# How to set the strain along [001] under uniaxial stress so that Nb2O5 (Pmmn) reaches a chosen transverse strain

At what strain along [001] under uniaxial stress does Nb2O5 (Pmmn) reach a transverse strain of 0.13 %, to within 0.03 %? Calculations with CHGNet 0.3.0 in the chgnet package can settle this. Only the following settings are available for the runs: -2, -1, +1 and +2 %.

I started at +1 %, which gives −0.21 %. At this point the result is too low. The physics helps here: a crystal that is stretched in one direction usually shrinks across it. So −2 % is the sensible next step, and it returns 0.29 %. The linear estimate through the last two runs is about −1.0 %. Running the nearest setting, −1 %, gives 0.13 %. That meets the target within the tolerance, and the search ends here.